This entry records a search among 11 crystals of space group Pm-3m for a maximum zone-centre phonon frequency without LO shift of 137.66 cm⁻¹, within 20.00 cm⁻¹. I run PBE in GPAW for one candidate at a time.

From earlier calculations I already have the bulk modulus for every candidate, listed below.

```
candidate	bulk modulus (GPa)
Sc3InC	99.34
Ba4TeSe3	33.34
Sc3GaC	101.97
Na4Br3Cl	20.28
Ta3NbC4	319.14
Li4Br3Cl	27.83
Sc3AlC	101.61
Ca3SiO	60.05
CaB6	149.56
Sc3AlGe	60.69
Rb4Br3Cl	12.48
```

In earlier results for crystals of space group Pm-3m, the bulk modulus and the maximum zone-centre phonon frequency without LO shift mostly rise together, with a higher bulk modulus usually meaning a higher maximum zone-centre phonon frequency without LO shift. This guides my choice.

I start with CaB6, which gives 1263.58 cm⁻¹.

To bring the value down I go to a lower bulk modulus: Rb4Br3Cl at 12.48 GPa gives 88.93 cm⁻¹.

Drawing a straight line through the two most recent results, the target corresponds to a bulk modulus of roughly 18.17 GPa. Of the candidates left, Na4Br3Cl (20.28 GPa) is nearest, and its result is 149.74 cm⁻¹.

So this is the one, found after three runs.